Pressure needed for the target mean nearest-neighbour distance of SiO2 (I4/mmm)

We look for the pressure at which SiO2 (I4/mmm) has a mean nearest-neighbour distance of 1.6013 Å, within 0.0020 Å. All runs use PBEsol in Quantum ESPRESSO. Calculations can be run at 0, 3, 6, 9 and 12 GPa and at no other settings.

The first result, at 0 GPa, is 1.6105 Å.

The value so far is too high. Since pressure usually brings the atoms closer together, the next run used 3 GPa, which gave 1.6000 Å. The target, 1.6013 Å, is met within tolerance. Search complete.